Among 11 crystals that contain aluminium, we want one with an effective electron mass of 0.335 mₑ, accepting a deviation of up to 0.030 mₑ. The candidates are run one by one with r2SCAN in the unnamed plane-wave code. We start from the minimum direct gap of each candidate, which earlier calculations provide:

\begin{tabular}{lr}
\hline
candidate & minimum direct gap (eV) \\
\hline
Sc2Al2InN5 (C2/m) & 2.429 \\
La2AlInO6 (R-3) & 5.044 \\
Zn2AlInO5 (P6\_3/mmc) & 2.147 \\
Al3BN4 (Cmc2\_1) & 4.569 \\
AlIn2N3 (C2/m) & 1.738 \\
Ca2TaAlO6 (Fm-3m) & 4.149 \\
AlCu2BSe4 (I-4) & 1.829 \\
YSc2Al2N5 (R3m) & 1.698 \\
AlGaIn2Sb3As (Cm) & 0.396 \\
AlGa3Sb3P (Pmm2) & 0.531 \\
Al4GaN5 (R-3m) & 4.900 \\
\hline
\end{tabular}

A useful guide comes from earlier results for crystals that contain aluminium: where the minimum direct gap is larger, the effective electron mass is mostly larger as well. For the first candidate, Al3BN4, the result is 0.560 mₑ. That is too high, so the next candidate should have a smaller minimum direct gap. We chose Ca2TaAlO6, whose minimum direct gap is 4.149 eV, and it gives 0.788 mₑ. Here the rule of thumb fails. Ca2TaAlO6 moves away from the target, so more than the minimum direct gap matters. Since the value is too high, we picked YSc2Al2N5, which has a smaller minimum direct gap of 1.698 eV. The result is 0.351 mₑ. That matches the target of 0.335 mₑ within the tolerance, and the search ends after three runs.